Searching over strain along [0001] under uniaxial stress for a target band gap in Si3Ge3N8 (R3)

I looked for the strain along [0001] under uniaxial stress at which Si3Ge3N8 (R3) has a band gap of 4.00 eV, allowing 0.01 eV either way, and used mBJ in VASP 6.6.1 for every run. The structures used here had already been relaxed with PBE. The available settings are -0.75, 0, +0.75 and +1.5 %. No runs are possible between or beyond these values.

The search began at 0 %, with a result of 4.08 eV. The result lies above the target, but one run says nothing about the direction, so I added a run at -0.75 %. That gave 4.09 eV. The last step went the wrong way, so I tried +0.75 %, on the other side. It gave 4.00 eV. Since this lies within the tolerance, no further runs were needed. The search took three runs in total.